## Which biaxial strain in the (001) plane gives AlSb (zinc blende) the wanted minimum direct gap

At what biaxial strain in the (001) plane does the minimum direct gap of AlSb (zinc blende) reach 2.82 eV, within 0.01 eV? Calculations with PBE0 in PySCF 2.15.1 answer the question. The atomic positions and cells come from an earlier relaxation with PBEsol. Runs were possible at a fixed set of values, namely 0, +0.5, +1 and +1.5 %.

A first run at 0 % returns 3.06 eV.

The first run sat at one end of the range of settings, and its result came out too high. That leaves settings on one side only. The next run, at +0.5 %, gives 2.98 eV.

Following a straight line through the last two points leads to about +1.50 %. The nearest setting on offer is +1.5 %, and it yields 2.82 eV.

The value falls within the tolerance. With three runs, the search is complete.

Here are all the runs, in the order they were carried out.

\begin{tabular}{lr}
\hline
strain (\%) & minimum direct gap (eV) \\
\hline
0 & 3.06 \\
0.5 & 2.98 \\
1.5 & 2.82 \\
\hline
\end{tabular}